To find the share of Mg replaced by Cd that brings the volume per atom of Mg5ZnO6 (C2/m) to 11.8 Å³ within 0.1 Å³, a series of PBE calculations was run in GPAW. Calculations are, however, available only at 0, 40, 60, 80 and 100 %, so the answer must be drawn from these settings alone.

The calculation at 40 % returns 11.1 Å³. This is too low, and a single run does not show in which direction to proceed, so a second run is made at 80 %. It gives 12.3 Å³.

On a linear estimate, the target should be met at approximately 63 %. The closest setting on offer is 60 %, and there the result is 11.6 Å³. Thus no available setting reproduces the target of 11.8 Å³ to within the tolerance. It lies between the values obtained for the adjacent settings 60 % and 80 %. The closer is 60 %, with 11.6 Å³, and interpolating in a straight line between the two gives about 66 %.